# Finding the biaxial strain in the (001) plane that gives LaLuAl2O6 (I-42m) a target volume per atom

Here the goal is a volume per atom of 10.827 Å³ for LaLuAl2O6 (I-42m), to within 0.020 Å³, by adjusting the biaxial strain in the (001) plane. I did the calculations with PBEsol in GPAW. I can only run the calculations at 0, +1, +2 and +3 %, so the answer has to come from one of those settings.

My first run was at 0 %, which gives 10.402 Å³. So far the value is too low. We know that stretching a crystal usually gives it more volume, so the next setting I tried was +2 %. It gave 10.673 Å³.

The straight line through the last two results hits the target around +3.1 %. The closest setting is +3 %, and that gives 10.814 Å³. That is within the tolerance, so I stopped there.